Search among crystals of space group C2/m for a given density of states near the Fermi level

This experiment searches 11 crystals of space group C2/m for a density of states near the Fermi level of 0.361 states/eV per atom, with a tolerance of 0.010 states/eV per atom. The density of states near the Fermi level of each candidate is obtained separately with SCAN in VASP. Geometries were taken from a prior relaxation with PBEsol. The candidates with their known mean atomic mass are as follows.

| candidate | mean atomic mass (u) |
|---|---|
| Co2NiPt | 92.91 |
| TiO | 31.93 |
| Na4NiPdAs4 | 55.68 |
| SrHfFe4Ge4 | 78.00 |
| ZnIn | 90.10 |
| Cr2CuS4 | 42.25 |
| BiAs6 | 94.07 |
| Mn2ZnNi4Ge | 60.33 |
| TiMnSi2Pb2 | 95.56 |
| KBaFe4As4 | 69.95 |
| BiSb6 | 134.22 |

Among crystals of space group C2/m, earlier calculations indicate that a higher mean atomic mass usually goes with a higher density of states near the Fermi level, and the search is guided accordingly.

The calculation of KBaFe4As4, as first candidate, yields 0.625 states/eV per atom. The result exceeds the target. The next candidate therefore has a lower mean atomic mass: TiO (31.93 u), which gives 0.345 states/eV per atom. Estimate (straight line through the last two results): mean atomic mass about 34.10 u. Nearest remaining: Cr2CuS4 (42.25 u). Result: 0.365 states/eV per atom. That identifies the crystal in question, and the search stops here.